### Finding the biaxial strain in the (001) plane at which Si5GeN8 (Pm) has a given density

Exercise: at which biaxial strain in the (001) plane does the density of Si5GeN8 (Pm) reach 3.694 g/cm³, within 0.009 g/cm³? We answer this with calculations using PBE in VASP 6.6.1. The allowed settings are -3.6, -2.4, -1.2 and 0 %. We cannot run a calculation at any other setting.

At 0 %, the first calculation gives 3.523 g/cm³.

The value so far is too low. We know that stretching a crystal usually lowers its density. So the next setting is -2.4 %, on the side this points to. It gives 3.637 g/cm³.

By a linear estimate, the target is reached at about -3.6 %. We take -3.6 %, the nearest setting. The run gives 3.697 g/cm³.

The result lies within the tolerance. We are done after three runs.

For reference, the runs are listed below in the order in which they were made.

```
strain (%)  density (g/cm³)
0                     3.523
-2.4                  3.637
-3.6                  3.697
```